The aim of this series of runs is to find the pressure at which the mean nearest-neighbour distance of FeW (Cmmm) reaches 2.5227 Å, within 0.0020 Å. Each run is a PBEsol calculation in VASP. Because runs are possible only at 0, 5, 10 and 15 GPa, any setting outside this list lies beyond what the data set can address.

Starting at 0 GPa, the value obtained is 2.5713 Å. The value so far was too high, and since pressure usually brings the atoms closer together, the search moved to 10 GPa, which gave 2.5370 Å. According to a linear estimate based on the last two runs, the target is reached at about 14.2 GPa. The nearest available setting is 15 GPa, where the result is 2.5217 Å. This is within the tolerance of the target, so the search ended here after three runs.